**Matching the density of BiO2 (C2/c) to a target value through the strain along [001] under uniaxial stress**

For BiO2 (C2/c), the strain along [001] under uniaxial stress giving a density of 9.196 g/cm³ (within 0.010 g/cm³) is determined by a series of r2SCAN runs in the unnamed plane-wave code. No settings other than 0, +1, +2 and +3 % were considered in the runs.

The first calculation, at 0 %, results in 9.336 g/cm³. The result is too high, and stretching a crystal usually lowers its density. The next setting is therefore +1 %, for which 9.270 g/cm³ is obtained. From the last two runs, a straight line suggests about +2.1 %. The closest setting available is +2 %, which yields 9.196 g/cm³. The target is thus met within the tolerance after three runs.